One by one, 12 crystals of four elements are calculated with MACE-MPA-0+D3(BJ) in MACE 0.3.16, with the goal of finding a formation energy of -0.859 eV/atom within 0.100 eV/atom.

The volume per atom of every candidate is already known from earlier calculations and is collected below.

```
candidate            volume per atom (Å³)
AlIn3Hg2Te8 (C2)                     34.3
GaInSeS (Pm)                         26.0
Li2NbBiO6 (R-3)                      11.6
Hg4TeSO8 (P2)                        18.8
SrCaTi2O6 (P4mm)                     11.8
SnPbBi2O6 (R3)                       15.8
BaSr2Zr3O9 (P4/mmm)                  14.8
Hf2SiPbO8 (I-4m2)                    12.4
LiZr2BiO6 (Pmm2)                     14.5
KLiNb2O6 (R3)                        12.7
LaLuTa2O8 (C2)                       12.7
Al4TeSe2S (P3)                       25.2
```

Earlier results give a useful pointer here: among crystals of four elements, those with a larger volume per atom tend, in most cases, to have a higher formation energy as well.

1. For Li2NbBiO6, the first candidate, the calculated formation energy is -2.030 eV/atom.
2. That falls short of the target, which points to a larger volume per atom. The next candidate is Hg4TeSO8 (18.8 Å³), and it yields -0.920 eV/atom.

Since this result falls within the tolerance, this is the crystal that was sought, found after two runs.